Search among crystals that contain aluminium for a given minimum optical phonon frequency

Search among 14 crystals that contain aluminium for a minimum optical phonon frequency of 38.4 cm⁻¹, within 4.0 cm⁻¹. Each candidate is calculated separately with MACE-MPA-0, using MACE. From earlier calculations, the bulk modulus of every candidate is known. The values are:

| candidate | structure | bulk modulus (GPa) |
|---|---|---|
| La2LuAlO6 | Pm | 97 |
| AlGa2In2N5 | R-3m | 200 |
| AlGa2BSb4 | Cm | 56 |
| TiAlN2 | P3m1 | 177 |
| Hf2AlC | P6_3/mmc | 146 |
| Al3Ga3As4N2 | P3m1 | 75 |
| AlGaPN | Pmm2 | 101 |
| NbAl2Ni | Heusler | 147 |
| Ba2TaAlO6 | P4/mmm | 148 |
| TiAl3 | I4/mmm | 127 |
| Al2GaInSb4 | Pm | 48 |
| Al2Ga3AsP4 | Cm | 85 |
| Al4GaSb2As3 | I-4m2 | 65 |
| Nb2AlCo | F-43m | 158 |

The choice is guided by earlier results for crystals that contain aluminium: in these, a higher bulk modulus mostly comes with a higher minimum optical phonon frequency.

1. The search begins with Nb2AlCo, which gives 148.4 cm⁻¹.
2. The last result is too high, so the next candidate has a lower bulk modulus: Al2GaInSb4, with 48 GPa. It gives 41.0 cm⁻¹.

With 41.0 cm⁻¹, Al2GaInSb4 fulfils the condition after two runs.